This memo reports a search for the strain along [010] under uniaxial stress at which Al5GaP6 (Cm) has a volume per atom of 20.25 Å³, to within 0.01 Å³. All runs use PBEsol in the unnamed code. Only the following settings can be checked: -2.4, -1.6, -0.8 and 0 %.

At 0 %, the starting point, the result is 20.41 Å³. The value so far is too high. Since stretching a crystal usually gives it more volume, the next run moves to -1.6 %, which gives 20.25 Å³. That is within tolerance of the target, so the search stops here.